What strain along [001] under uniaxial stress gives SrCaAl2O6 (P4/mmm) a uniaxial stress of 1.812 GPa, within 0.300 GPa? PBE calculations in Quantum ESPRESSO provide the answer. Calculations are available only at -1.5, -0.75, +0.75 and +1.5 %.

Starting at -1.5 %, the value is -3.628 GPa.

So far the result is too low, and more stretching needs more tensile stress. The search therefore continues with +0.75 %, giving 1.638 GPa.

This meets the target of 1.812 GPa within the tolerance after two runs.